### Searching among crystals of space group Pm that contain nitrogen for a wanted band gap

In this part I wanted to find out which of 11 crystals of space group Pm that contain nitrogen has a band gap of 2.76 eV, within 0.09 eV. I calculated the band gap for one candidate at a time with PBEsol in CP2K. The crystal structures used here had already been relaxed with PBE.

The table below lists the mean atomic mass of each candidate, which was already known.

```json
[
  {"candidate": "Hf2Ti3Mo3N8", "mean atomic mass (u)": 56.3},
  {"candidate": "Si3Ge2SnN8", "mean atomic mass (u)": 32.9},
  {"candidate": "HfSi5N8", "mean atomic mass (u)": 30.8},
  {"candidate": "Si5PbN8", "mean atomic mass (u)": 32.8},
  {"candidate": "HfSi4GeN8", "mean atomic mass (u)": 34.0},
  {"candidate": "ZrSi5N8", "mean atomic mass (u)": 24.6},
  {"candidate": "HfSi2N4", "mean atomic mass (u)": 41.5},
  {"candidate": "Si4GeSnN8", "mean atomic mass (u)": 29.7},
  {"candidate": "Y4Sc2AlInN8", "mean atomic mass (u)": 43.7},
  {"candidate": "Ge5SnN8", "mean atomic mass (u)": 42.4},
  {"candidate": "Si5GeN8", "mean atomic mass (u)": 23.2}
]
```

Earlier results for crystals of space group Pm that contain nitrogen show that those with a higher mean atomic mass mostly have a smaller band gap. I used this to guide my choice.

The first candidate I calculated was Ge5SnN8, and its band gap came out as 1.31 eV. This was too low, so I chose a crystal with a lower mean atomic mass next: Si4GeSnN8, whose mean atomic mass is 29.7 u. It gave 2.78 eV. I took this crystal as the answer, having made two runs.